## Finding the biaxial strain in the (0001) plane that gives Li2BrCl (P3m1) a chosen band gap

The target is a band gap of 5.471 eV for Li2BrCl (P3m1), within 0.004 eV. The setting to vary is the biaxial strain in the (0001) plane. Each run uses RPBE in GPAW. The structures used here come from a relaxation with PBEsol. The available settings are -1, 0, +1 and +2 %. No others can be used.

A run at 0 % comes first. It returns 5.505 eV. The result exceeds the target. We need a second point to see the trend. At +1 %, the value is 5.534 eV. Draw a straight line through the last two points. It meets the target near -1.2 %. At -1 %, the closest setting, we get 5.473 eV. This is within the tolerance. The search ends.

Each run described above appears once in the next table. The rows follow the order of the calculations.

| strain (%) | band gap (eV) |
|---|---|
| 0 | 5.505 |
| 1 | 5.534 |
| -1 | 5.473 |